Which of the crystals that contain tantalum has the density we want

Goal: find, among 10 crystals that contain tantalum, a crystal with a density of 8.09 g/cm³, within 0.30 g/cm³. We run PBEsol in VASP on one candidate at a time. The table below gives the mean atomic mass for all candidates, known in advance.

| candidate | structure | mean atomic mass (u) |
|---|---|---|
| TaSnS2 | P6_3/mmc | 91 |
| Sc3Ta2 | P3m1 | 99 |
| Ti3TaSi8 | Cm | 46 |
| TaIr3 | P6_3/mmc | 189 |
| LuTa2InO8 | P2 | 65 |
| Ta3RuC2 | P6_3/mmc | 111 |
| Ta2BiPTe4O4 | Cm | 98 |
| Ta2Nb2AsP3 | C2 | 89 |
| TaW2N3 | I4/mmm | 98 |
| TaPt7Si8 | Pm | 111 |

Earlier results for crystals that contain tantalum show that those with a higher mean atomic mass mostly have a higher density. We can use that to guide the choice.

First up is TaSnS2: 7.41 g/cm³. Since the result is below the target, we pick Ta2BiPTe4O4 with its higher mean atomic mass of 98 u. That gives 7.19 g/cm³. So Ta2BiPTe4O4 took us further from the target, even though mean atomic mass said otherwise. Mean atomic mass is only a rough guide, and the search continues. Since the result is below the target, we pick Ta3RuC2 with its higher mean atomic mass of 111 u. That gives 14.50 g/cm³. The linear estimate from the last two results says mean atomic mass should be about 100 u. We take Sc3Ta2, with 99 u, the closest left, and get 8.09 g/cm³. That's within the tolerance of the target, so we have found our crystal.